Dependence of the uniaxial stress of ZrTi2Pb3O9 (P4mm) on strain along [001] under uniaxial stress

The strain along [001] under uniaxial stress is varied until the calculated uniaxial stress of ZrTi2Pb3O9 (P4mm) comes within 0.10 GPa of -0.56 GPa. All runs use LDA in VASP. Runs are restricted to the settings -1, -0.5, +0.5 and +1 %.

The first run, at +1 %, gives 0.79 GPa. At this stage the result was too high. It is known that more stretching needs more tensile stress. Accordingly, the search moved to +0.5 %, where the calculated value was 0.47 GPa. A linear estimate from the last two runs places the target near -1.11 %. The closest available setting is -1 %, which gives -0.82 GPa. Drawing a straight line through the two latest results gives about -0.70 % for the target. The run is made at -0.5 %, the nearest available setting, and yields -0.33 GPa. No setting was found. The results for -1 % and -0.5 % enclose the target of -0.56 GPa without either lying within the tolerance. A straight line between them meets the target at about -0.73 %. Of the two, -0.5 % gives the nearer value, -0.33 GPa.